The question is at which biaxial strain in the (0001) plane the density of Fe2O3 (R-3c) reaches 5.32 g/cm³, within 0.01 g/cm³. I answered it with rigid-ion Morse calculations in LAMMPS 22 Jul 2025. Only 0, +1.5, +3 and +4.5 % are available as settings for the runs.

The first run is at 0 % and gives 5.58 g/cm³.

So far the value is too high. The next setting follows from the fact that stretching a crystal usually lowers its density, which points to +3 %. Its result is 5.41 g/cm³.

A linear estimate from the last two points puts the target near +4.6 %. The closest setting that can be run is +4.5 %, and it gives 5.32 g/cm³.

That meets the target within the tolerance, and the search ends there.